# Screening crystals of four elements by formation energy

We look for a formation energy of −1.018 eV/atom, to within 0.040 eV/atom, among 11 crystals of four elements, calculating the candidates one by one with PBE in GPAW 26.7.0.

The mean atomic mass of each candidate is already known and is listed below.

```
candidate	structure	mean atomic mass (u)
Sc2AlInN4	P4/mmm	36.0
SrSiGe2S5	Cm	46.8
Co7Ag2Sn2Bi	P3m1	89.6
GeBiSbTe4	P2/m	130.5
InNiCuSb	P2_1	89.7
Mg6AlB3S12	Pm	26.8
CoNiRu2Si8	C2/m	45.4
Al4NiPtRu2	Pm	70.5
MgTi2CdO6	R3	32.8
CaIn2SbP	P6_3mc	84.5
NbVSiC	P4/mmm	46.0
```

Previous results for crystals of four elements point to a simple trend, in which those with a higher mean atomic mass mostly also have a higher formation energy. The choice of candidates follows this trend. The first candidate is CoNiRu2Si8, and its formation energy comes out as −0.355 eV/atom. Too high, so we move to a lower mean atomic mass and try Mg6AlB3S12 (26.8 u). Its result is −1.016 eV/atom. So this is the crystal in question, and no further candidates need to be checked.